Using VASP and PBE0, the band gap of 9 crystals of space group P2_1/c is calculated candidate by candidate until one reaches 5.59 eV within 0.20 eV. Structural relaxation was not part of these runs: it had been done before with PBE. The candidates, with their known mean atomic mass, are:

```
candidate,mean atomic mass (u)
Mg3P2O8,20.22
Mg3N2O8,17.61
Mg3As2O8,26.98
AgP2,56.61
SiGeO4,27.45
ZnGeN2,41.51
HfO2,70.16
GeSnN2,54.84
BaGa2As2,85.32
```

For crystals of space group P2_1/c, a higher mean atomic mass mostly goes with a smaller band gap, as earlier results show. We use this to choose. We begin with GeSnN2 and obtain 2.52 eV. To bring the value up, the next candidate has a lower mean atomic mass: Mg3As2O8 (26.98 u). It returns 6.28 eV. Next, a linear estimate gives a mean atomic mass of about 32.09 u, and SiGeO4, with 27.45 u, is the closest candidate left. It gives 5.36 eV. After three runs, the search stops. Given the results and the guiding rule, the wanted crystal should have a mean atomic mass between 26.98 u and 27.45 u, yet no candidate still untried lies in that range. Of all the crystals computed, SiGeO4 came closest, with 5.36 eV.